Target: a band gap of 0.345 eV, within 0.050 eV, among 9 crystals that contain selenium. Each candidate is calculated in turn with r2SCAN+D3(BJ)+SOC in the unnamed code. The formation energy of each candidate is known from earlier calculations:

| candidate | formation energy (eV/atom) |
|---|---|
| AlInCu2SeS3 (P1) | -0.7913 |
| AlTlCu2SeS3 (P1) | -0.6263 |
| Mg2TeSe (I-42d) | -1.2325 |
| Hf2SeS3 (Cm) | -1.8029 |
| Al4TeSeS2 (P3m1) | -0.7789 |
| ScSiSe3 (P-31m) | -1.2249 |
| CdCu2SnSe2S2 (Fmm2) | -0.4956 |
| Zn2TeSe (I-42d) | -0.6609 |
| Ga4TeSeS2 (P3m1) | -0.6354 |

In crystals that contain selenium, earlier results link a higher formation energy mostly to a smaller band gap. This trend guides which candidate comes next. The band gap of Al4TeSeS2, the first candidate, comes out as 0.540 eV. To lower the result, Zn2TeSe is chosen for its higher formation energy of -0.6609 eV/atom. It gives 1.632 eV. The rule of thumb fails for Zn2TeSe, whose result moved away from the target. So the formation energy alone does not determine the outcome. The search continues. Since the value exceeds the target, CdCu2SnSe2S2 follows, with a higher formation energy (-0.4956 eV/atom) and a result of 0.206 eV. Linear estimation from the last two results suggests a formation energy near -0.5117 eV/atom. Among the remaining crystals, AlTlCu2SeS3 with -0.6263 eV/atom is closest and gives 0.363 eV. The result is within tolerance, and the search ends with this crystal after four runs.